# LuVO4 (I4_1/amd): biaxial strain in the (001) plane required for a given maximum zone-centre phonon frequency without LO shift

The biaxial strain in the (001) plane at which the maximum zone-centre phonon frequency without LO shift of LuVO4 (I4_1/amd) equals 878.0 cm⁻¹, to within 1.0 cm⁻¹, is found by calculations in SevenNet 0.13.0 with SevenNet-0+D3(BJ). The calculations are restricted to the settings 0, +0.8, +1.6 and +2.4 %.

The search begins at 0 %, where the value is 887.7 cm⁻¹. The first run, made at the end of the available range, gave too high a value. This leaves the settings on one side only. Of these, +0.8 % is next, and it yields 877.6 cm⁻¹. The deviation from the target 878.0 cm⁻¹ is within the tolerance. The search ends here.